Goal: find the biaxial strain in the (001) plane at which Mg3ZnO4 (Pm-3m) has a phonon-limited electron mobility at 300 K normal to the strained plane of 254 cm²/(V s), give or take 4 cm²/(V s). Method: PBEsol in Quantum ESPRESSO 7.5. Mobilities combine HSE06 bands (VASP) with GGA electron–phonon couplings (Quantum ESPRESSO). For this check, the available settings are -3, -2, -1 and 0 %, so the answer has to come from one of those.

Starting at −1 % gives 286 cm²/(V s).
The value is above the target, but one run says nothing about the slope. A second run at 0 % gives 301 cm²/(V s).
A linear estimate gives about −3.1 %. The closest available setting is −3 %, with 213 cm²/(V s).
Drawing a straight line through the last two results puts the target near −1.6 %. I ran the nearest setting, −2 %, and got 252 cm²/(V s).
Good enough. The search ends here, after four runs in total.

Here are all the runs described above, in the order they were made.

| strain (%) | phonon-limited electron mobility at 300 K normal to the strained plane (cm²/(V s)) |
|---|---|
| −1 | 286 |
| 0 | 301 |
| −3 | 213 |
| −2 | 252 |